This search looked for a crystal among 12 crystals of two elements with a density of 9.0 g/cm³, within 0.4 g/cm³. The density was computed one candidate at a time, with r2SCAN in GPAW.

Before the search began, the mean atomic mass of each candidate was known. It is given below.

| candidate | mean atomic mass (u) |
|---|---|
| Al2Cu (Immm) | 39.2 |
| Cu2Ir (P-3m1) | 106.4 |
| GeO2 (P4_2/mnm) | 34.9 |
| WMo3 (Cmmm) | 117.9 |
| NbAl3 (I4/mmm) | 43.5 |
| RuMo (CsCl type) | 98.5 |
| SiO2 (P3_221) | 20.0 |
| V3Sn (P6_3/mmc) | 67.9 |
| Li2Ga (P-62m) | 27.9 |
| VRu3 (Cu3Au type) | 88.5 |
| SiO2 (P6_222) | 20.0 |
| Si3Ge (Pmma) | 39.2 |

For crystals of two elements, earlier results had shown that a higher mean atomic mass mostly went with a higher density. The next candidate was chosen with this in mind. The first candidate was Cu2Ir, with a calculated density of 13.9 g/cm³. Since the result was above the target, I moved to a lower mean atomic mass and took V3Sn (67.9 u). This gave 7.3 g/cm³. The last two results, joined by a straight line, pointed to a mean atomic mass of about 77.8 u. The next candidate was therefore VRu3, with 88.5 u, and it gave 10.8 g/cm³. In total, three runs were made. Judging from the results and the rule used for the search, the mean atomic mass of the wanted crystal was expected to lie between 67.9 u and 88.5 u. None of the remaining candidates had a mean atomic mass in this range, so the search ended there. The closest value had been 7.3 g/cm³, obtained for V3Sn.